## AcN (wurtzite): which biaxial strain in the (0001) plane gave the minimum optical phonon frequency we were after

The question was at which biaxial strain in the (0001) plane the minimum optical phonon frequency of AcN (wurtzite) would reach 68.8 cm⁻¹, within 0.5 cm⁻¹, and we answered it with r2SCAN calculations in VASP 6.6.1. Only the settings -0.75, 0, +0.75 and +1.5 % are admissible for the calculations.

Our first try was at 0 %, which came out at 65.6 cm⁻¹. The value was below the target, but a single point did not show the direction, so we tried +1.5 % next and got 71.5 cm⁻¹. Joining the last two results with a straight line pointed to about +0.81 % for the target. The run at +0.75 %, the nearest available setting, gave 68.6 cm⁻¹. This result was close enough to the target of 68.8 cm⁻¹, and the search ended after three runs.